## The ionisation energy of films with (110) faces: a search for a target value

Our question: which of 10 films with (110) faces has an ionisation energy of 6.39 eV, within 0.10 eV? We calculate the ionisation energy for one candidate at a time, with revPBE in SIESTA. Keep in mind where the structures come from. They were relaxed earlier with PBEsol.

We already know the band gap of every candidate from earlier calculations. Here they are.

```
candidate,crystal structure,film,band gap (eV)
GaP(110),zinc blende,3.8 Å,1.923
BN(110),–,"8 Å, B at the surface",2.477
CdGeP2(110),I-42d,8.1 Å,0.901
ScN(110),–,"10 Å, Sc at the surface",0.433
InAs(110),zinc blende,8.6 Å,1.083
Sc4InN5(110),C2/m,12.1 Å,0.974
HfSiO4(110),I4_1/amd,11.6 Å,4.706
Lu2Si2O7(110),C2/m,10.6 Å,4.410
ScInN2(110),P4/mmm,9.1 Å,0.216
InSb(110),zinc blende,13.8 Å,0.705
```

We can use a trend seen in films with (110) faces. Those with a larger band gap mostly have a higher ionisation energy. Our first calculation is for HfSiO4(110). It gives 7.64 eV. Too high, so the next pick has a smaller band gap. That is BN(110), at 2.477 eV, and it comes out at 6.45 eV. That is our crystal. In total we made two runs.